Search over biaxial strain in the (10-10) plane for MgCdSeS (P3m1). Target density: 4.055 g/cm³ ± 0.005 g/cm³. Method AM05, program SIESTA. Runs are possible only at -2.4, -1.6, -0.8 and 0 %.

First run at -0.8 % gives 3.992 g/cm³. As stretching a crystal usually lowers its density, a value that is too low calls for a step toward -2.4 %. That run gives 4.055 g/cm³. This is within tolerance of the target, so the search ends.